The aim was to find the biaxial strain in the (100) plane at which the density of LaLuO3 (Pnma) reached 8.595 g/cm³, within 0.020 g/cm³. This was done with PBEsol calculations in VASP 6.6.1. Only the settings -3.6, -2.4, -1.2 and 0 % were available for the runs.

The first run, at −1.2 %, gave 8.454 g/cm³. The value so far was too low. Since stretching a crystal usually lowers its density, the next run used −3.6 %, which gave 8.707 g/cm³. A straight line through the last two runs reached the target at about −2.5 %. The nearest available setting was −2.4 %, which gave 8.591 g/cm³. The search was therefore finished, having reached 8.595 g/cm³ within the tolerance.